The strain along [001] under uniaxial stress that brings the transverse strain of BaCrSb2 (I4/mmm) to 0.26 % ± 0.05 % is sought, using PBE in VASP 6.6.1. Runs are possible only at -1.5, -0.75, +0.75 and +1.5 %.

Run 1 is at +1.5 %: -0.46 %. A crystal that is stretched in one direction usually shrinks across it. As the value is too low, +0.75 % is the next setting to try. It gives -0.23 %. A straight line through the last two runs reaches the target near -0.85 %. The nearest available setting, -0.75 %, gives 0.29 %. This is close enough to 0.26 %. The search is complete.